Screening of crystals that contain barium for a given maximum zone-centre phonon frequency without LO shift

This search aims to identify, among 8 crystals that contain barium, one whose maximum zone-centre phonon frequency without LO shift equals 708 cm⁻¹ within 20 cm⁻¹. The maximum zone-centre phonon frequency without LO shift of each candidate is computed individually with SevenNet-0 in SevenNet 0.13.0. Earlier calculations provide the bulk modulus for every candidate. These values are given in the following table.

| candidate | bulk modulus (GPa) |
|---|---|
| Ba3Al2SnO8 (Cm) | 65.5 |
| Ba3GeO (Pm-3m) | 37.0 |
| BaCaScNbO6 (R3) | 132.4 |
| BaGe2O5 (P-1) | 71.2 |
| Ba2LaAsO6 (Fm-3m) | 129.7 |
| BaPbBr2F2 (R-3m) | 31.7 |
| BaSr2Nb3O9 (P-3m1) | 170.6 |
| Ba2TaAlO6 (Fm-3m) | 155.3 |

Among crystals that contain barium, earlier results indicate that a higher bulk modulus mostly goes with a higher maximum zone-centre phonon frequency without LO shift. The search uses this as a guide.

The first crystal taken up is BaCaScNbO6, and its maximum zone-centre phonon frequency without LO shift is found to be 759 cm⁻¹.

To bring the result down, a candidate with a lower bulk modulus is needed. The next calculation is for Ba2LaAsO6, with a bulk modulus of 129.7 GPa, and gives 696 cm⁻¹.

The crystal thus meets the target of 708 cm⁻¹, and the search concludes.